**The pressure at which Co3RuSi8 (C2/m) reaches a target lattice parameter c**

We searched for the pressure at which the lattice parameter c of Co3RuSi8 (C2/m) equals 6.5354 Å to within 0.0200 Å. All runs used PBE as implemented in VASP. The accessible settings are restricted to 0, 5, 10 and 20 GPa.

The first run, at 0 GPa, gave 6.6936 Å. So far the result is too high. It is known that pressure usually shortens the lattice parameters. The search therefore moves to 10 GPa. There the value is 6.5889 Å.

The last change moved toward the target but fell short. A run further on, at 20 GPa, gave 6.5053 Å. The search ends without a suitable setting. The neighbouring settings 10 GPa and 20 GPa bracket the target of 6.5354 Å. Both results lie outside the tolerance. The nearer result is 6.5053 Å, obtained at 20 GPa. Linear interpolation places the target at about 16.4 GPa.